Crystals that contain gallium: picking a crystal with the desired band gap

Among 15 crystals that contain gallium, I looked for one with a band gap of 5.0 eV to within 0.2 eV, running GLLB-SC in GPAW on one candidate after the other. All geometries come from an earlier relaxation with PBE. The table below gives the known mean atomic mass of each candidate.

```
candidate    structure  mean atomic mass (u)
AlGaIn2As4          Cm                    78
Ga2CdTe4           I-4                   109
GaInO3            C2/m                    47
GaCuS2           I-42d                    49
AlGaIn6N8           Pm                    56
NaGaSi2O6         C2/c                    24
GaInTe2           I222                   110
Ga2AsP             R3m                    61
Al3GaIn2As6         Cm                    69
Ga6AsP5             C2                    54
GaInP2          Pca2_1                    62
GaAl3N4           P3m1                    26
AlGa3O6             Cm                    33
Ga2TeS            Ima2                    75
Ga6AsP5           Pmm2                    54
```

For crystals that contain gallium, earlier results link a higher mean atomic mass to a smaller band gap in most cases. This is used to pick the next candidate.

1. First up is GaInP2. Its band gap comes out at 1.9 eV.
2. The result is below the target, so I moved to a crystal with a lower mean atomic mass, namely NaGaSi2O6 at 24 u. It gives 7.1 eV.
3. A straight line through the last two results puts the target at a mean atomic mass of about 39 u. Of the remaining candidates, AlGa3O6 comes closest with 33 u, and it gives 4.9 eV.

That is within the tolerance, so this crystal is the one being looked for.